This record addresses the following question: at which biaxial strain in its plane does the mean nearest-neighbour distance of Hf3Se2S4 (single layer) reach 2.5748 Å, within 0.0010 Å? The answer is determined by calculations with PBE in GPAW 26.7.0. The search is restricted to the computed settings, namely -1.5, -0.75, 0, +0.75 and +1.5 %.

Starting at 0 %, the value obtained is 2.5808 Å. As stretching a crystal usually moves its atoms apart, and the value obtained so far was too high, the search continued with −0.75 %. The result was 2.5753 Å. The result is close enough to 2.5748 Å, so no further runs are needed. The search took two runs.